Using SCAN in VASP, the band gap was calculated for one candidate at a time, to find which of 11 crystals of space group Pm that contain nitrogen reaches 2.85 eV, within 0.10 eV. Structures were relaxed with r2SCAN first, and the properties were then calculated on those fixed structures with a different method.

Below are the candidates with their mean atomic mass, a property known in advance.

```
candidate      mean atomic mass (u)
GaAl3N4                          26
AlIn2AsN4                        48
ZrSi3Ge2N8                       31
YScAlInN4                        41
V2WCN2                           54
Sc3Ga2In2AsN8                    43
Si3Ge2PbN8                       39
TaW5N6                           99
Zr2HfTiN2                        73
Al3InPN3                         34
GaInAsN                          68
```

Earlier data on crystals of space group Pm that contain nitrogen point the way here. Those with a higher mean atomic mass mostly show a smaller band gap.

Starting with Al3InPN3, the calculated band gap is 0.18 eV. The value falls short, which points to a crystal with a lower mean atomic mass. Next is GaAl3N4 (26 u), giving 4.11 eV. Drawing a straight line through the two most recent results gives a mean atomic mass of roughly 29 u. Among those left, ZrSi3Ge2N8 (31 u) is nearest, and its result is 2.85 eV. That settles it. This crystal is the one looked for, after three runs in total.